**Finding a set band gap among crystals of space group P6_3mc**

This search covers 8 crystals of space group P6_3mc. The target band gap is 1.21 eV, within 0.02 eV. Candidates are calculated one after the other with r2SCAN+D3(BJ) in GPAW. The crystal structures were relaxed beforehand with PBEsol, a different method. Known mean atomic mass of the candidates:

| candidate | mean atomic mass (u) |
|---|---|
| ZnHgS2 | 82.52 |
| Ga3As2P | 65.00 |
| KSnAs | 77.58 |
| CsSnAs | 108.85 |
| RbSnAs | 93.03 |
| MgHgS2 | 72.25 |
| BeHgS2 | 68.43 |
| CdHgS2 | 94.28 |

For crystals of space group P6_3mc, earlier results link mean atomic mass and band gap. A higher mean atomic mass mostly comes with a smaller band gap. The choice below follows this.

The search starts with KSnAs. Result: 0.81 eV.

The result is too low. Next is a crystal with a lower mean atomic mass: Ga3As2P, with 65.00 u. It gives 1.21 eV.

This crystal is the one sought. The search ends.